Task: among 10 crystals of space group R3m, find one whose minimum optical phonon frequency is 48.6 cm⁻¹, within 4.0 cm⁻¹. The minimum optical phonon frequency comes from PET-OMat-S calculations in UPET 0.3.1, done one at a time. Earlier calculations give the bulk modulus for each candidate, as listed below.

| candidate | bulk modulus (GPa) |
|---|---|
| Ga5B2N7 | 197.52 |
| AlCoNi2 | 162.81 |
| YNbCS | 139.28 |
| ZrTaSiC | 166.43 |
| Si5Sn3 | 59.08 |
| Si6GeC7 | 202.47 |
| Zn5Te4S | 44.56 |
| AlGa6Sb3As4 | 52.02 |
| MgCd3HgS5 | 52.92 |
| Co2Ni2Pt | 200.39 |

The search relies on a trend seen in earlier results for crystals of space group R3m. Those with a higher bulk modulus mostly have a higher minimum optical phonon frequency.

First comes Si6GeC7, with a minimum optical phonon frequency of 104.5 cm⁻¹. The value lies above the target, so the next candidate needs a lower bulk modulus. AlCoNi2, with 162.81 GPa, gives 104.0 cm⁻¹. The result is above the target. A crystal with a lower bulk modulus is next, Si5Sn3 at 59.08 GPa, and it gives 46.5 cm⁻¹. This crystal is the one that was looked for, and the search ends after three runs.